To find which of 9 copper interstitials in crystals that contain copper reaches a defect formation energy of 1.274 eV within 0.080 eV, the candidates are calculated one by one with MACE-MPA-0 in MACE. The table below lists the maximum shift of a host atom of each candidate, taken from earlier calculations.

| candidate | crystal structure | defect | max. shift of a host atom (Å) |
|---|---|---|---|
| CaLaCu4Ge4 | C2/m | Cu interstitial, cell of 31 atoms | 0.4 |
| GaCuS2 | I-42d | Cu interstitial, cell of 33 atoms | 0.1 |
| ThCu2Si2 | I4/mmm | Cu interstitial, cell of 26 atoms | 0.4 |
| ZnCu2GeS4 | I-42m | Cu interstitial, cell of 33 atoms | 0.2 |
| InCuO2 | P6_3/mmc | Cu interstitial, cell of 33 atoms | 0.3 |
| Zr5CuSn3 | P6_3/mcm | Cu interstitial, cell of 37 atoms | 1.1 |
| Cu | fcc | Cu interstitial, cell of 28 atoms | 0.3 |
| InCuSe2 | P-4m2 | Cu interstitial, cell of 33 atoms | 0.2 |
| Al2Cu | CdI2 type | Cu interstitial, cell of 28 atoms | 0.3 |

Within copper interstitials in crystals that contain copper, earlier results show that the defect formation energy is mostly higher where the maximum shift of a host atom is larger. This tendency guides the selection.

First, the Cu interstitial in Zr5CuSn3 is calculated, giving a defect formation energy of 2.334 eV.

Since the value is too high, a crystal with a smaller maximum shift of a host atom is chosen next. This is the Cu interstitial in CaLaCu4Ge4, with 0.4 Å, and it gives 1.713 eV.

With the value too high, the Cu interstitial in InCuO2 follows, having a smaller maximum shift of a host atom of 0.3 Å. It gives 1.766 eV.

Contrary to expectation, the value for the Cu interstitial in InCuO2 moves away from the target. Clearly maximum shift of a host atom is not the only factor, and the search continues. Next comes the Cu interstitial in ZnCu2GeS4, chosen for its smaller maximum shift of a host atom of 0.2 Å because the last result was too high, and it yields 1.244 eV.

Since the result is close enough to the target of 1.274 eV, this is the crystal sought, found after four runs.